The question here is which strain along [001] under uniaxial stress gives Co6NiRu (Pm) a density of 9.420 g/cm³, within 0.006 g/cm³, and we settled it with MACE-MPA-0 calculations in MACE. The available runs are restricted to -2.25, -1.5, -0.75 and 0 %, and intermediate settings were not computed.

The search began at 0 %, where the value is 9.338 g/cm³.

So far the result is too low. Because stretching a crystal usually lowers its density, the search continued with -1.5 % and obtained 9.417 g/cm³. With this the target of 9.420 g/cm³ is met within the tolerance, and the search is complete.